The question for Sr2NCl (R-3m) is which biaxial strain in the (0001) plane puts its mean nearest-neighbour distance at 2.7243 Å, allowing 0.0030 Å either way. We find out with PBE calculations in GPAW. Only the settings -4.5, -3, -1.5 and 0 % were available for the calculations.

The search begins at 0 %, with a result of 2.7638 Å.
The value so far is too high. Since stretching a crystal usually moves its atoms apart, the next setting should lie on the side that corrects this, so we try -3 %, which gives 2.7246 Å.
The result is within the tolerance, so the search is complete after two runs in total.